Screening crystals of space group Cm that contain oxygen for a set value of effective electron mass

We look for a crystal among 15 crystals of space group Cm that contain oxygen with an effective electron mass of 0.17 mₑ, to within 0.04 mₑ. Each run covers one candidate, with PBEsol in VASP.

The band gap of each candidate is known from earlier calculations:

| candidate | band gap (eV) |
|---|---|
| KPH2SeO3 | 3.86 |
| Sc2Cd3SnO8 | 1.03 |
| ScAlIn2O6 | 2.20 |
| ZnSiO3 | 1.00 |
| Mg2Zn5CdO8 | 0.81 |
| CaMg2CdO4 | 1.78 |
| LaY3Si6N8O6 | 2.77 |
| LaSc5Al2O12 | 3.86 |
| Mg2ZnCd2O5 | 0.82 |
| HfSi2Ge4SnO16 | 2.08 |
| Ba2SrTi4PbO12 | 2.08 |
| Hf2N2O | 1.81 |
| NbVMoO8 | 1.01 |
| MgZnSiO4 | 2.34 |
| Y3ScSi6N8O6 | 2.58 |

The choice is guided by earlier results for crystals of space group Cm that contain oxygen: there, a larger band gap mostly means a larger effective electron mass. The first candidate is HfSi2Ge4SnO16, with an effective electron mass of 0.31 mₑ. Too high. We move to a smaller band gap and take Hf2N2O (1.81 eV), which gives 1.18 mₑ. Hf2N2O breaks the rule of thumb, moving the result away from the target. So band gap is not all that counts, and the search goes on. Since the value is too high, we pick Mg2Zn5CdO8, whose band gap is smaller at 0.81 eV. The result is 0.18 mₑ. With the target, 0.17 mₑ, met, this is the crystal sought. The search ends after three runs.